Using r2SCAN in VASP, we searched for the share of Al replaced by B giving a density of 3.452 g/cm³ for AlN (wurtzite), to within 0.010 g/cm³. The available runs covered 0, 12.5, 50, 75 and 100 % and no other settings.

A first run at 50 % gave 3.396 g/cm³.

The result fell short of the target. To find the direction, a second run followed at 0 %, which gave 3.277 g/cm³.

A linear estimate from the last two runs put the target near 74 %, so we ran at 75 %, the closest setting available. It gave 3.431 g/cm³.

The previous step fell short, so 100 %, further along, came next. It gave 3.485 g/cm³.

No available setting reached the target of 3.452 g/cm³ within the tolerance. It lay between the results for the neighbouring settings 75 % and 100 %, of which 75 % was closer at 3.431 g/cm³. Drawing a straight line between the two gave about 85 %.